The question is at which thickness of a film with (100) faces the band gap of Rb2S3 (Cmc2_1) reaches 1.64 eV, within 0.02 eV. Calculations with PBEsol in GPAW 26.7.0 answer it. Runs are available only at 3.7, 7.4, 11 and 14.7 Å.

Run one is at 11 Å and gives 1.39 eV. The result is too low. To learn the direction, a second run is made at 14.7 Å. It gives 1.32 eV. The last step went the wrong way. The next run is at 7.4 Å, on the other side. It gives 1.65 eV. This is within the tolerance of the target, so the search stops.